### A crystal with the wanted elastic constant C11 among crystals that contain copper

This search covers 10 crystals that contain copper. The aim is an elastic constant C11 of 250.01 GPa, within 5.00 GPa, calculated with EAM in LAMMPS 22 Jul 2025, one crystal after another. Below, the table gives each candidate with its volume per atom from earlier calculations.

| candidate | structure | volume per atom (Å³) |
|---|---|---|
| Co5CuAg2 | P3m1 | 12.922 |
| AlCuAg | P3m1 | 15.363 |
| Co5CuPt2 | P3m1 | 12.032 |
| CoCuPd | P-3m1 | 12.841 |
| Cu2AgAu | P4/mmm | 14.586 |
| AlCo3Cu4 | P3m1 | 11.960 |
| Cu2Pb | I4/mmm | 17.846 |
| CoCu3 | P-6m2 | 11.753 |
| CuPt7 | Fm-3m | 14.478 |
| TiAl2Cu | R3m | 15.923 |

Among crystals that contain copper, a larger volume per atom mostly goes with a lower elastic constant C11, according to earlier results. The search uses this to pick candidates.

We begin the search at CuPt7, which yields 347.13 GPa.

Above target, so a larger volume per atom is next: Cu2Pb (17.846 Å³) gives 107.66 GPa.

Linear estimate: a volume per atom of about 15.844 Å³. Nearest remaining candidate: TiAl2Cu (15.923 Å³). Result: 137.26 GPa.

The result lies below the target. Next is Cu2AgAu, whose volume per atom is smaller (14.586 Å³), and it yields 174.42 GPa.

The search stops here after four runs. The results so far and the search rule put the wanted volume per atom between 14.478 Å³ and 14.586 Å³, but none of the untried candidates falls in that range. The closest result is 174.42 GPa for Cu2AgAu.